A search among crystals that contain sulfur for a given maximum zone-centre phonon frequency without LO shift: progress report

The question is which of 12 crystals that contain sulfur has a maximum zone-centre phonon frequency without LO shift of 355.2 cm⁻¹, within 10.0 cm⁻¹. We calculate the maximum zone-centre phonon frequency without LO shift with MACE-MPA-0 in MACE, one candidate at a time. We start from the mean nearest-neighbour distance of each candidate, which earlier calculations provide:

| candidate | mean nearest-neighbour distance (Å) |
|---|---|
| Hf2Si2SO7 (Cm) | 1.752 |
| FeS2 (Pnnm) | 2.219 |
| Pb5Te2SeS2 (I4mm) | 2.970 |
| MgZn4S5 (I-4m2) | 2.372 |
| MgTi4ZnS8 (F-43m) | 2.384 |
| LiNbS3 (R-3c) | 2.437 |
| KBiS2 (R-3m) | 2.960 |
| RbInS2 (I4/mcm) | 2.757 |
| LiSnS3 (P4mm) | 2.496 |
| In3Te2S (P-3m1) | 2.995 |
| KRu2S6 (Fd-3m) | 2.444 |
| CaPdS2O (Cmcm) | 2.151 |

We let earlier results guide the search. For crystals that contain sulfur, those with a larger mean nearest-neighbour distance have mostly shown a lower maximum zone-centre phonon frequency without LO shift.

The first candidate is CaPdS2O, and its maximum zone-centre phonon frequency without LO shift comes out as 498.6 cm⁻¹. Since the value is too high, we picked MgTi4ZnS8, which has a larger mean nearest-neighbour distance of 2.384 Å. The result is 374.1 cm⁻¹. A linear estimate from the two most recent results gives a mean nearest-neighbour distance of about 2.419 Å. The nearest remaining crystal is LiNbS3, with 2.437 Å, and it gives 382.7 cm⁻¹. For LiNbS3 the value went the wrong way, which shows that the mean nearest-neighbour distance alone does not decide the outcome. Since the value is too high, we picked LiSnS3, which has a larger mean nearest-neighbour distance of 2.496 Å. The result is 348.5 cm⁻¹. This is within the tolerance, so this crystal is the one sought.